## Cs4PbCl6 (R-3c): density against share of Cs replaced by Rb

Aim: find the share of Cs replaced by Rb at which Cs4PbCl6 (R-3c) has a density of 3.33 g/cm³, within 0.01 g/cm³. Method: PBE, run in VASP 6.6.1. The available settings are 0, 12.5, 62.5, 75 and 100 %, and no others.

The search begins at 62.5 %, which gives 3.36 g/cm³.

The value is above the target. With only one run the direction is unclear, so 100 % is tried next, giving 3.23 g/cm³.

The last two runs, joined by a straight line, point to about 71 %. The run is made at 75 %, the nearest setting, and gives 3.34 g/cm³.

The result is within the tolerance. The search is complete after three runs.